**Screening point defects in crystals that contain boron for a given maximum gap near the Fermi level**

Which of 8 point defects in crystals that contain boron has a maximum gap near the Fermi level of 1.5 eV, within 0.1 eV? The maximum gap near the Fermi level is calculated with PBEsol in VASP 6.6.1, one candidate at a time.

For each candidate, the distance to the site's neighbours is known from earlier work. The table collects these results.

```
candidate  crystal structure                             defect  mean distance to neighbours (Å)
K3Na3B2S6                P-1         Sb-doped, cell of 28 atoms                           2.2163
GaBO3                   R-3c         Si-doped, cell of 40 atoms                           1.6741
B6P5N                     Cm         Si-doped, cell of 48 atoms                           1.8457
AlB2Sb2As               P3m1         Sn-doped, cell of 24 atoms                           2.3047
Al3BAs2P2               P3m1         Si-doped, cell of 32 atoms                           2.2685
BAs              zinc blende          S-doped, cell of 32 atoms                           1.9968
Al2GaB2N5                 Cm                           12.5% Mg                           1.9856
BSb                        –  Ge-doped, sheet, cell of 32 atoms                           2.6445
```

Earlier work on point defects in crystals that contain boron shows a trend. A larger distance to the site's neighbours mostly comes with a smaller maximum gap near the Fermi level. The next candidate is chosen with this in mind.

For Si-doped Al3BAs2P2, the first candidate, the maximum gap near the Fermi level is 0.2 eV. This lies below the target. We therefore try Si-doped B6P5N, whose distance to the site's neighbours is smaller, at 1.8457 Å. Its result is 1.0 eV. Since the result is too low, Si-doped GaBO3 comes next. Its distance to the site's neighbours of 1.6741 Å is smaller. The calculation gives 3.7 eV. The search aimed at 1.5 eV. From the results and the guiding rule, the distance to the site's neighbours of the wanted crystal should fall between 1.6741 Å and 1.8457 Å. No untried candidate lies there. The value for Si-doped B6P5N, 1.0 eV, came closest. The search therefore ended without a result.